This section locates the biaxial strain in the (0001) plane at which the calculated basal-plane lattice thermal conductivity at 300 K of GeSiC2 (R3m) equals 146 W/(m K), within 4 W/(m K). All runs use PBEsol in Quantum ESPRESSO 7.5. Calculations are available only at 0, +1, +2 and +3 %.

At +1 %, the initial calculation yields 189 W/(m K).

Too high, but a single point leaves the direction open, so a second run follows at +2 %. It yields 165 W/(m K).

A straight line through the last two runs reaches the target at about +2.8 %. The nearest available setting, +3 %, gives 143 W/(m K).

This lies within the tolerance, and the search ends after three runs.

For reference, each run is listed below in order of execution.

```
strain (%)  basal-plane lattice thermal conductivity at 300 K (W/(m K))
1                                                                   189
2                                                                   165
3                                                                   143
```